Which of 10 crystals that contain selenium has a maximum zone-centre phonon frequency without LO shift of 161.0 cm⁻¹, within 5.0 cm⁻¹? The maximum zone-centre phonon frequency without LO shift was calculated for one candidate at a time with PET-MAD-S 1.6 in UPET 0.3.1.

The following table lists the volume per atom of each candidate, taken from earlier calculations.

\begin{tabular}{lrr}
\hline
candidate & structure & volume per atom (Å³) \\
\hline
Hf2H4SeS & P4/mmm & 19.228 \\
ZnCd5TeSe5 & Cm & 28.696 \\
Zn5Se4S & I-4m2 & 22.078 \\
NaYTeSe & R3m & 28.436 \\
NaBiSeS & R3m & 25.483 \\
Rb2Se & antifluorite & 43.241 \\
Cd5Te2Se2S & R3m & 30.516 \\
CdHgSn3Se5 & Cm & 25.988 \\
P3Se2S & P-3m1 & 18.006 \\
InAuSe2 & P3m1 & 28.083 \\
\hline
\end{tabular}

For crystals that contain selenium, earlier results indicate that the maximum zone-centre phonon frequency without LO shift is mostly lower where the volume per atom is larger. The choice of candidates follows this tendency.

A first calculation on NaBiSeS yields 225.2 cm⁻¹.

To lower the result, a candidate with a larger volume per atom is needed. CdHgSn3Se5, at 25.988 Å³, gives 160.1 cm⁻¹.

Since the value is within the tolerance, this crystal is identified as the one sought, and no further candidates need to be examined.